Which of the crystals that contain beryllium has the wanted formation energy

The target is a formation energy of -0.54 eV/atom, within 0.09 eV/atom. There are 14 crystals that contain beryllium to choose from. Candidates are calculated one by one, using PBEsol in VASP. The table below shows the mean nearest-neighbour distance for each candidate. These values come from earlier calculations.

| candidate | mean nearest-neighbour distance (Å) |
|---|---|
| Be2CdTe3 (C222) | 2.533 |
| Zn3BeSeS3 (R3m) | 2.274 |
| Li2BeSnS4 (I-4) | 2.222 |
| Mg3BeSe4 (P-43m) | 2.380 |
| Be2Cd3TeS4 (I-4m2) | 2.343 |
| KBe2BO3F2 (R-3c) | 1.598 |
| BeGeAs2 (P3m1) | 2.299 |
| ZnBe2CdO4 (Pm) | 1.748 |
| Na2BeSnS4 (I-4) | 2.311 |
| BeTe4S (I-4) | 2.468 |
| ZnBe3O4 (Amm2) | 1.660 |
| BeHgS2 (P-4m2) | 2.237 |
| Zn2BeHgTe4 (I-42m) | 2.593 |
| Be3CdSeS3 (Amm2) | 2.199 |

For crystals that contain beryllium, earlier results link two properties. When the mean nearest-neighbour distance is larger, the formation energy is mostly higher. The search follows this trend.

The first candidate is KBe2BO3F2. Its formation energy comes out at -2.88 eV/atom. This lies below the target. A larger mean nearest-neighbour distance should help. BeTe4S is taken next, with a mean nearest-neighbour distance of 2.468 Å. The result is 0.10 eV/atom. A straight line through the last two results puts the target at a mean nearest-neighbour distance of about 2.281 Å. Among the crystals left, Zn3BeSeS3 comes nearest, at 2.274 Å. It gives -0.79 eV/atom. The last two results define a straight line. That line meets the target at a mean nearest-neighbour distance near 2.328 Å. So Be2Cd3TeS4 is next, at 2.343 Å. It yields -0.61 eV/atom. This is the crystal we were looking for.